For TaO2F (P4_2/mmc), we look for the pressure at which the density comes to 6.32 g/cm³ within 0.01 g/cm³. All runs use PBE and are done in Quantum ESPRESSO 7.5. Runs can be done at 0, 1.5, 3, 4.5 and 6 GPa, but not at any setting in between or beyond.

We start at 0 GPa and get 6.27 g/cm³.

So far the value is too low. Since pressure raises the density, the next setting to try is 1.5 GPa, which gives 6.32 g/cm³. That meets the target of 6.32 g/cm³. The search is complete after two runs.